This section records a search among 9 crystals of space group R3m for one with a minimum direct gap of 1.89 eV, with a tolerance of 0.20 eV. Candidates are calculated one after another with WC using SIESTA. For each candidate, the volume per atom is already known from previous calculations and is tabulated below.

```
candidate  volume per atom (Å³)
KClO3                      15.8
RbClO3                     16.8
Zn2TeS                     24.1
SrZrO3                     14.2
ScInN2                     15.0
GaInAsP                    24.5
YInN2                      16.9
CsClO3                     18.8
BaHfO2F2                   14.3
```

Among crystals of space group R3m, a larger volume per atom has mostly gone with a smaller minimum direct gap in earlier results, and the choice of candidates is guided by this. For GaInAsP, the first candidate, the minimum direct gap comes out at 0.27 eV. Since the result falls short of the target, CsClO3 is chosen next for its smaller volume per atom of 18.8 Å³. Its value is 4.73 eV. Too high, so the search moves to a larger volume per atom. Zn2TeS, at 24.1 Å³, yields 0.30 eV. The search was closed after three runs without a match. On the results so far and the rule guiding the search, the crystal sought should have a volume per atom between 18.8 Å³ and 24.1 Å³, yet none of the untried candidates falls within that interval. The closest value found was that of Zn2TeS, at 0.30 eV.